**Finding the biaxial strain in its plane that gives V2WMoO10 (single layer) the wanted ionisation energy**

Our goal here: an ionisation energy of 5.81 eV for V2WMoO10 (single layer), within 0.01 eV, by choosing the right biaxial strain in its plane. All runs are done with rev-vdW-DF2 in VASP. We did not relax the structures with the same method. They had already been relaxed with PBE. Runs can only be done at the following settings: -0.5, 0, +0.5 and +1 %.

The first setting is −0.5 %, which gives 5.83 eV. The first run, at the outermost setting, gave a value that is too high. With that, the search can only move in one direction. Next comes 0 %, with a result of 5.81 eV. That is close enough to 5.81 eV, and the search ends after two runs.